For SnSb2Te4 (single layer), the goal is a mean nearest-neighbour distance of 3.0903 Å within 0.0020 Å, and PET-MAD-S 1.6 calculations in UPET 0.3.1 are used to find the biaxial strain in its plane that achieves it. Because the runs could be performed only at -1.5, 0, +1.5 and +3 %, the search for the wanted value is restricted to these settings.

At 0 %, the initial run gives 3.0649 Å.

The value so far was too low. Because stretching a crystal usually moves its atoms apart, the next run used +1.5 %, which gave 3.0777 Å.

The straight line through the two latest points crosses the target at about +3.0 %, and the nearest available setting, +3 %, yields 3.0903 Å.

This meets the target of 3.0903 Å within the tolerance, and the search stops.